**Search among films that contain oxygen for a given electron affinity**

Among 11 films that contain oxygen, one with an electron affinity of 3.7 eV (within 0.1 eV) is sought. Candidates are calculated one after the other with PBE+D4 in CP2K. The structures used were not relaxed with the present method but had been relaxed earlier with PBE.

For each candidate, band gap is already known from earlier calculations and is listed here:

| candidate | crystal structure | film | band gap (eV) |
|---|---|---|---|
| NaAuO2(100) | C2/m | 6.0 Å | 1.1 |
| AlHO2(110) | Pnma | 4.1 Å | 4.0 |
| Ga2O3(100) | C2/m | 18.2 Å | 2.0 |
| ZnO(10-10) | wurtzite | 11.4 Å | 0.9 |
| Al2O3(10-11) | R-3c | 4.0 Å | 3.3 |
| LuInO3(100) | C2/m | 5.8 Å | 2.1 |
| MgO(001) | rock salt | 8.5 Å | 3.6 |
| Sr4As2O(100) | I4/mmm | 4.9 Å | 0.8 |
| TeO3(11-20) | R-3c | 10.1 Å | 0.2 |
| AlGaO3(0001) | R-3 | 4.5 Å | 2.7 |
| ZnHgO2(110) | Cmmm | 6.1 Å | 0.2 |

The choice was guided by a trend seen in earlier results for films that contain oxygen: a larger band gap mostly comes with a smaller electron affinity.

The search begins with TeO3(11-20). Its electron affinity comes out as 8.5 eV. This is too high, so a crystal with a larger band gap is taken next: Al2O3(10-11), with a band gap of 3.3 eV. It gives 3.7 eV. This is therefore the crystal that was being looked for, with the target of 3.7 eV met within tolerance.